For Si6Ge3Sn2C (Cm), we search for the biaxial strain in the (001) plane that brings the volume per atom to 20.82 Å³, within 0.03 Å³. Each run uses PET-MAD-S 1.6 in UPET. Only the settings -2.25, -1.5, -0.75 and 0 % are available for a run, and the search stays within them.

The first run, at -2.25 %, gives 20.40 Å³.

At this point the value is too low. The next run uses -0.75 %, because stretching a crystal usually gives it more volume, and it gives 20.80 Å³.

The search ends here, since the result matches 20.82 Å³ within the tolerance.